The goal is the pressure at which SrO (rock salt) has a mean nearest-neighbour distance of 2.520 Å, to within 0.006 Å. Runs use SCAN in VASP 6.6.1. Settings available for runs: 0, 5, 10 and 20 GPa. Intermediate values are not covered.

The search begins at 0 GPa, with a result of 2.579 Å. The current result is too high, and pressure usually brings the atoms closer together. The search therefore moves to 5 GPa and obtains 2.539 Å.

Still short of the target, so we continue in the same direction to 10 GPa and get 2.507 Å. The closest result is 2.507 Å for 10 GPa, which is still outside the tolerance. Its neighbour setting gives a result on the other side of 2.520 Å, so the target lies between 5 GPa and 10 GPa. A straight line through both results crosses the target at about 8.0 GPa.